The question taken up next concerns MgTe (NiAs type): which thickness of a film with (10-10) faces gives it a band gap of 2.916 eV, to within 0.030 eV? It is settled by calculations with GLLB-SC in GPAW 26.7.0. For the structures themselves, a prior relaxation with r2SCAN was used. Calculations are available at 7.2, 10.9, 14.5 and 18.1 Å and at no other settings.

At 18.1 Å, the starting point, the result is 2.761 eV. Since the first run sat at a limit of the range and undershot, the remaining candidates all lie on one side. Of these, 14.5 Å comes next, with a result of 2.928 eV. This lies within the tolerance of the target, and the search ends after two runs.